## Which of the films with (010) faces that contain phosphorus has the required electron affinity

Which of 11 films with (010) faces that contain phosphorus has an electron affinity of 4.4 eV, within 0.1 eV? To answer this, we calculate the electron affinity of one candidate after another with r2SCAN in VASP. The crystal structures used here had previously been relaxed with PBEsol. We begin from the values of band gap found in earlier calculations, which are given for each candidate in the table.

<table>
<tr><th>candidate</th><th>crystal structure</th><th>film</th><th>band gap (eV)</th></tr>
<tr><td>Al3SbAsP(010)</td><td>Cm</td><td>6.1 Å</td><td>0.4</td></tr>
<tr><td>Al6Sb3AsP2(010)</td><td>Cm</td><td>18.6 Å</td><td>0.6</td></tr>
<tr><td>In3SbAsP(010)</td><td>Imm2</td><td>8.7 Å</td><td>1.0</td></tr>
<tr><td>Al2AsP(010)</td><td>Pmc2_1</td><td>13.6 Å</td><td>1.7</td></tr>
<tr><td>In3Sb2P(010)</td><td>Imm2</td><td>20.1 Å</td><td>0.6</td></tr>
<tr><td>Al2GaAsP2(010)</td><td>Imm2</td><td>11.7 Å</td><td>1.3</td></tr>
<tr><td>Al2InP3(010)</td><td>Imm2</td><td>11.9 Å</td><td>1.4</td></tr>
<tr><td>Ga2In3AsP4(010)</td><td>Imm2</td><td>8.1 Å</td><td>1.2</td></tr>
<tr><td>Al2B2PN3(010)</td><td>Cm</td><td>6.7 Å</td><td>2.0</td></tr>
<tr><td>AlGaIn3P5(010)</td><td>Imm2</td><td>4.0 Å</td><td>1.9</td></tr>
<tr><td>MgSiP2(010)</td><td>Pna2_1</td><td>12.1 Å</td><td>1.9</td></tr>
</table>

Since earlier results for films with (010) faces that contain phosphorus show that a larger band gap mostly accompanies a smaller electron affinity, we let the band gap guide the choice. The search starts at Ga2In3AsP4(010), whose calculated electron affinity is 4.0 eV. The value lies below the target, which points to a crystal with a smaller band gap. For Al6Sb3AsP2(010), with 0.6 eV, the result is 4.3 eV. This meets the requirement, and the search is complete after two runs.